This study addressed the thickness of a film with (110) faces required for an ionisation energy of 3.42 eV in ScN (rock salt), within 0.01 eV. The ionisation energy was calculated with PBE using Quantum ESPRESSO. Only the settings 6.4, 9.6, 12.8 and 16 Å were available for the calculations.

At 6.4 Å, the initial run resulted in 3.52 eV. An extreme setting was used first, and its result was too high. This left settings on one side only. Of these, 12.8 Å was calculated next, with a result of 3.35 eV. The results at 6.4 Å and 12.8 Å bracketed the target. A run at 9.6 Å, within this interval, gave 3.42 eV. This value fell within the tolerance, so the search was concluded after three runs.